At what biaxial strain in the (001) plane does CdAs2 (I4_122) have a density of 5.89 g/cm³, within 0.01 g/cm³? PET-MAD-S 1.6 runs in UPET are used to find out. At -3, -2, -1 and 0 % a run is possible, and at no other setting.

At 0 %, the first result is 5.68 g/cm³. Because stretching a crystal usually lowers its density, a value that is too low calls for a move toward -2 %. There the result is 5.82 g/cm³. The last two results, joined by a straight line, point to about -3.0 %. At -3 %, the closest setting, the value is 5.89 g/cm³. Close enough to 5.89 g/cm³. The search stops after three runs.